### Screening crystals that contain cobalt by Debye temperature

We search 8 crystals that contain cobalt for a Debye temperature of 307.19 K within 2.00 K, calculating each candidate separately with EAM in LAMMPS. The following table lists the volume per atom for each candidate, taken from earlier calculations.

| candidate | volume per atom (Å³) |
|---|---|
| Co5Ni2Pt3 (P4/mmm) | 12.1 |
| CoPt (Pmma) | 12.7 |
| Co2NiPt12 (I4/m) | 14.1 |
| CoAg3 (Pmmm) | 15.6 |
| CoCu2Ag2 (R3m) | 14.2 |
| CoAu (P4/mmm) | 14.0 |
| Fe5Co6Pt (Pmmm) | 11.4 |
| Co3Pt2 (C2/m) | 12.5 |

Earlier results for crystals that contain cobalt show that those with a larger volume per atom mostly have a lower Debye temperature. This guides the choice among the candidates. The first candidate is Co3Pt2, with a Debye temperature of 284.16 K. Since the value is too low, we move to a smaller volume per atom and calculate Co5Ni2Pt3 (12.1 Å³), which yields 307.48 K. This is the crystal the search looks for, so the search stops.